## Dependence of the density of MgZnAsF (P3m1) on pressure

For MgZnAsF (P3m1), we seek the pressure at which the density comes to 4.096 g/cm³ within 0.020 g/cm³, using PBE+D3(BJ)-ATM calculations in the unnamed code. Calculations are available only at 0, 2, 4 and 6 GPa, so the answer must be chosen from these settings.

In the first run, at 0 GPa, the value obtained is 3.747 g/cm³. The value so far is too low. Since pressure raises the density, the next run uses 2 GPa, which gives 3.904 g/cm³. A straight line through the two latest results gives about 4.4 GPa for the target. The nearest available setting, 4 GPa, yields 4.041 g/cm³. Moving on in the same direction to 6 GPa gives 4.162 g/cm³, since the previous step had not gone far enough. No available setting meets the target. The results for 4 GPa and 6 GPa, which are neighbouring settings, bracket 4.096 g/cm³, but neither lies within the tolerance. The closer is 4 GPa, with 4.041 g/cm³, and a straight line between the two results reaches 4.096 g/cm³ at about 4.9 GPa.